A search through sodium-doped crystals for a specific maximum gap near the Fermi level

We have 12 sodium-doped crystals and want the one whose maximum gap near the Fermi level is 3.5 eV, give or take 0.1 eV. Each candidate is calculated separately with PBEsol in the unnamed plane-wave code. Earlier calculations give the following changes in volume per atom for the candidates:

```json
[
  {"candidate": "LiInTe2", "crystal structure": "I-42d", "defect": "Na-doped, cell of 32 atoms", "change in volume (%)": 2.21},
  {"candidate": "MgGeO3", "crystal structure": "R-3", "defect": "Na-doped, cell of 40 atoms", "change in volume (%)": 1.62},
  {"candidate": "SrCaTi2O6", "crystal structure": "I-42m", "defect": "Na-doped, cell of 40 atoms", "change in volume (%)": 0.36},
  {"candidate": "SiN2", "crystal structure": "Pa-3", "defect": "Na-doped, cell of 48 atoms", "change in volume (%)": 2.60},
  {"candidate": "LiO", "crystal structure": "P6_3/mmc", "defect": "Na-doped, cell of 72 atoms", "change in volume (%)": 1.71},
  {"candidate": "AgMo2BiO8", "crystal structure": "I-4", "defect": "Na-doped, cell of 48 atoms", "change in volume (%)": -0.06},
  {"candidate": "Sc4C3", "crystal structure": "I-43d", "defect": "Na-doped, cell of 28 atoms", "change in volume (%)": 0.09},
  {"candidate": "PbTe", "crystal structure": "rock salt", "defect": "Na-doped, cell of 32 atoms", "change in volume (%)": -1.05},
  {"candidate": "ZnS", "crystal structure": "wurtzite", "defect": "Na-doped, cell of 36 atoms", "change in volume (%)": 1.66},
  {"candidate": "Ag3SO4F", "crystal structure": "P-43m", "defect": "Na-doped, cell of 36 atoms", "change in volume (%)": -0.46},
  {"candidate": "Mg2PN3", "crystal structure": "Cmc2_1", "defect": "Na-doped, cell of 48 atoms", "change in volume (%)": 0.98},
  {"candidate": "CaSc2O4", "crystal structure": "Cmcm", "defect": "Na-doped, cell of 42 atoms", "change in volume (%)": -0.03}
]
```

Looking at earlier results for sodium-doped crystals, the ones with a larger change in volume per atom mostly show a larger maximum gap near the Fermi level, so the change in volume per atom serves as a guide in the choice.

For Na-doped AgMo2BiO8, the first one tried, the maximum gap near the Fermi level is 2.0 eV. We are below the target, so I chose Na-doped Mg2PN3, which has a larger change in volume per atom (0.98 %). The calculation gives 3.5 eV. So this crystal is the one, found after two runs.